### Finding the share of N replaced by P at which AlN (zinc blende) has the desired lattice parameter a

The aim is to find the share of N replaced by P at which the lattice parameter a of AlN (zinc blende) comes to 4.94 Å, within 0.06 Å. Calculations with PET-OMat-S in UPET are used for this. Only the settings 0, 25, 50, 75 and 100 % are available for runs.

At 25 %, the first calculation yields 4.68 Å. Since the result lies below the target and the direction is not yet known, a second run is made at 0 %, giving 4.40 Å. Drawing a straight line through the last two results places the target at about 48 %. The run is made at 50 %, the nearest setting, and gives 4.94 Å. This agrees with the target of 4.94 Å within the tolerance. The search stops.